Goal: find the pressure at which the volume per atom of ZrTi2Si2Ge (Cmmm) reaches 16.39 Å³, within 0.09 Å³. Calculations with PET-OMat-S in UPET 0.3.1 are used to answer this. Of all possible settings, only 0, 5, 10 and 15 GPa can be used in a run.

Starting point 10 GPa yields 15.14 Å³.

Because pressure lowers the volume per atom, a value that is too low means stepping toward 5 GPa. Result: 15.71 Å³.

A straight line through the last two runs reaches the target near -1.0 GPa. The nearest available setting is 0 GPa, which gives 16.40 Å³.

This meets the tolerance. Search finished.